I have 12 crystals of space group I-42d to choose from, and I want one with a maximum zone-centre phonon frequency without LO shift of 774 cm⁻¹ within 20 cm⁻¹. I compute the maximum zone-centre phonon frequency without LO shift for one candidate at a time, with PET-OMAD-S in UPET. Here is the mean atomic mass of every candidate, known in advance.

```
candidate	mean atomic mass (u)
Si2BP	24.5
GaAlP2	39.7
InAgS2	71.7
MgGeAs2	61.7
MgCdO2	42.2
AgInTe2	119.5
TlCuSe2	106.5
CO2	14.7
SiSnP2	52.2
In2AsP	83.9
ZnGeAs2	72.0
GaAgO2	52.4
```

Earlier results for crystals of space group I-42d show that those with a higher mean atomic mass mostly have a lower maximum zone-centre phonon frequency without LO shift, and I used this to guide my choice.

First I calculated MgGeAs2, and the maximum zone-centre phonon frequency without LO shift is 286 cm⁻¹.

The value is below the target. I therefore chose CO2, with its lower mean atomic mass of 14.7 u, and got 1068 cm⁻¹.

Drawing a straight line through the two latest results suggests a mean atomic mass of roughly 32.4 u. The closest remaining crystal is GaAlP2, at 39.7 u, which yields 431 cm⁻¹.

From a linear estimate over the last two runs, the mean atomic mass should be about 26.2 u. The closest remaining candidate is Si2BP at 24.5 u, which gives 765 cm⁻¹.

With this result, I have found the crystal I was looking for, after four runs.